## Finding a crystal with a set heat capacity at 300 K among crystals that contain titanium

Of 9 crystals that contain titanium, we looked for one with a heat capacity at 300 K of 20.18 J/(K·mol of atoms) to within 0.20 J/(K·mol of atoms), calculating the heat capacity at 300 K with r2SCAN in VASP 6.6.1 for one candidate at a time. From earlier calculations, the candidates had the following values of mean nearest-neighbour distance:

```
candidate          mean nearest-neighbour distance (Å)
Ba2ZrTiO6 (Fm-3m)                                 2.18
TiAl (P4/mmm)                                     2.81
Ba2HfTiO6 (Fm-3m)                                 2.18
TiO2 (I4_1/amd)                                   1.94
TiMo (Cmmm)                                       2.66
TiGaN2 (P4/mmm)                                   2.10
Ba2TiSnO6 (Fm-3m)                                 2.17
TiN (zinc blende)                                 1.98
Sc7Ti (P-6m2)                                     3.16
```

Among crystals that contain titanium, earlier results had shown that the heat capacity at 300 K was mostly higher where the mean nearest-neighbour distance was larger. We used this to pick candidates.

The search began with TiAl, at 22.87 J/(K·mol of atoms). Since the result was too high, we chose Ba2ZrTiO6, with a smaller mean nearest-neighbour distance of 2.18 Å. It gave 20.87 J/(K·mol of atoms). Too high: the next choice was TiGaN2, whose mean nearest-neighbour distance was smaller at 2.10 Å. The result was 20.11 J/(K·mol of atoms). This crystal was the one sought, which ended the search.